### Picking out one of the crystals of 5 elements with a given longitudinal speed of sound

Here there are 13 crystals of 5 elements, and the goal is the one whose longitudinal speed of sound comes to 5.6 km/s, within 0.1 km/s. Each candidate is calculated separately with SevenNet-l3i5, using SevenNet 0.13.0. The earlier calculations give us the volume per atom of every candidate, as the table shows:

| candidate | volume per atom (Å³) |
|---|---|
| Na6Se2ClO8F (Fm-3m) | 16.067 |
| CrFeCoMo3B4 (Pm) | 10.120 |
| HfTiInCuO6 (R3) | 12.177 |
| HfVNiPt5Si8 (Pm) | 15.082 |
| KNaTaNbO6 (R3) | 13.106 |
| Zn2Hg2TeSe2S (R3m) | 27.582 |
| Ca2Hf4ZnSnO12 (Immm) | 12.899 |
| ZnCu2GeTeSe3 (P1) | 23.826 |
| BaNaZrTaO6 (F-43m) | 14.082 |
| Zn2Al2GaInO8 (C2/m) | 10.878 |
| Hf4Si2GeSnO16 (P-4m2) | 11.810 |
| TaNb3Ge4Sn2Sb2 (I4mm) | 19.075 |
| Al3GaIn2As3N3 (Cm) | 18.585 |

We lean on earlier results for crystals of 5 elements here, which show that those with a larger volume per atom mostly have a lower longitudinal speed of sound.

The first calculation is for Hf4Si2GeSnO16, and the result is 6.5 km/s.

We're above the target, so we pick HfVNiPt5Si8, whose volume per atom of 15.082 Å³ is larger. That gives 4.5 km/s.

Drawing a straight line through the last two points, the target should sit near a volume per atom of 13.282 Å³. The closest remaining candidate is KNaTaNbO6, at 13.106 Å³, which gives 5.7 km/s.

With that result, close to 5.6 km/s, this crystal is the one the search was looking for.